Task: search 14 crystals that contain aluminium for an effective hole mass of 1.928 mₑ within 0.010 mₑ, running PBEsol in VASP for one candidate at a time.

Below, minimum direct gap for each candidate, taken from earlier calculations.

| candidate | minimum direct gap (eV) |
|---|---|
| AlGaIn2AsP3 (Amm2) | 0.71 |
| Al2GaAs3 (Cc) | 1.39 |
| AlGaInP3 (Cm) | 1.59 |
| AlGa4N5 (R3m) | 2.02 |
| LaAlGa2O6 (R3) | 3.20 |
| Al2GaP3 (Imm2) | 1.78 |
| LiAlTe2 (I-42d) | 2.24 |
| Al4As3P (P-43m) | 1.23 |
| Al4GaP5 (R3m) | 2.10 |
| AlIn3N4 (Pm) | 0.36 |
| Al2GaSb2P (Imm2) | 0.49 |
| Sc2AlN3 (Cm) | 2.16 |
| Al4Sb3As (R3m) | 0.39 |
| Al2GaIn2P5 (C2) | 1.77 |

Guide: in earlier results for crystals that contain aluminium, the effective hole mass is mostly larger where the minimum direct gap is larger.

The first candidate is Al2GaIn2P5, with an effective hole mass of 0.251 mₑ.

Since the value is too low, LaAlGa2O6 follows, its minimum direct gap being larger at 3.20 eV. It yields 1.924 mₑ.

This crystal meets the tolerance and ends the search.